Search of crystals that contain barium for a wanted band gap

Among 14 crystals that contain barium, which one reaches a band gap of 9.601 eV, within 0.300 eV? Candidates are calculated one by one with G0W0@PBE in ABINIT. For the structures themselves, a prior relaxation with PBEsol was used. Already known for every crystal is the mean atomic mass, given in the table below.

```
candidate                  mean atomic mass (u)
BaSr2O3 (P-3m1)                           60.09
BaSrO2 (P4/mmm)                           64.24
BaTiO3 (cubic perovskite)                 46.64
BaNaF3 (cubic perovskite)                 43.46
BaCl2 (fluorite)                          69.41
BaTeSe (Fmmm)                            114.63
BaF2 (fluorite)                           58.44
BaAgF3 (cubic perovskite)                 60.44
BaHF (half-Heusler)                       52.45
BaMg2Sb2 (P-3m1)                          85.89
BaLiBi (P-6m2)                           117.75
BaO (rock salt)                           76.66
BaHfS3 (cubic perovskite)                 82.40
BaPb2S3 (P-3m1)                          107.98
```

Among crystals that contain barium, a higher mean atomic mass mostly goes with a smaller band gap, at least in earlier results. That is a useful guide here.

First up is BaAgF3, which gives 2.192 eV. With the last result too low, BaNaF3 follows (mean atomic mass 43.46 u, which is lower), and it gives 9.427 eV. This one is within tolerance: BaNaF3 at 9.427 eV. That makes two runs in all.